The task is to find the biaxial strain in the (001) plane that brings the density of Na2SO4 (Fddd) to 2.48 g/cm³, within 0.01 g/cm³. Each run is a PBEsol calculation in GPAW. Runs are available only at 0, +1.5, +3 and +4.5 %.

The starting point is +3 %. There the value is 2.53 g/cm³.

At this point the value is too high. A known fact helps here: stretching a crystal usually lowers its density. It points the search toward +4.5 %. The value for +4.5 % is 2.48 g/cm³.

The target was 2.48 g/cm³. This result lies within the tolerance, so we stop after two runs.